Which of these 14 crystals that contain tin reaches a mean nearest-neighbour distance of 2.2123 Å? A miss of up to 0.0300 Å is allowed. We compute the mean nearest-neighbour distance of one candidate after another, using PBEsol in GPAW. We start from the mean atomic mass, which is known for all candidates:

```
candidate             mean atomic mass (u)
HfSn3O6 (P4/mmm)                     63.06
Si2GeSn3N8 (C2)                      42.64
Si3SnC4 (Cm)                         31.38
SiGe5Sn2 (P3m1)                      78.58
WSnO5 (I4mm)                         54.65
SnBiSbS4 (I-4m2)                     82.53
CdSnAsP (I2_12_12_1)                 84.25
GeSnS2 (Cmc2_1)                      63.86
TaSnPb2O6 (P4/mmm)                   81.01
ZrHf2SnO8 (Pmm2)                     57.91
Cu5AuSn2 (Amm2)                      94.02
BaSnB2O6 (R-3)                       37.37
MnAlSn (P4/nmm)                      66.88
SiGe2Sn2Pb3 (Fmm2)                  129.05
```

Among crystals that contain tin, a higher mean atomic mass mostly goes with a larger mean nearest-neighbour distance. We use this to choose the next candidate.

The first candidate is SiGe5Sn2. Its mean nearest-neighbour distance comes out at 2.5178 Å.

Too high. The next candidate should have a lower mean atomic mass. We take ZrHf2SnO8 (57.91 u), which gives 2.0545 Å.

Drawing a straight line through the last two results suggests a mean atomic mass of about 64.95 u. Next is GeSnS2, which comes nearest with 63.86 u. It returns 2.4748 Å.

The last two results, joined by a straight line, point to a mean atomic mass of roughly 60.14 u. Next: HfSn3O6 (63.06 u), result 2.1971 Å.

This crystal meets the target of 2.2123 Å. The search is complete.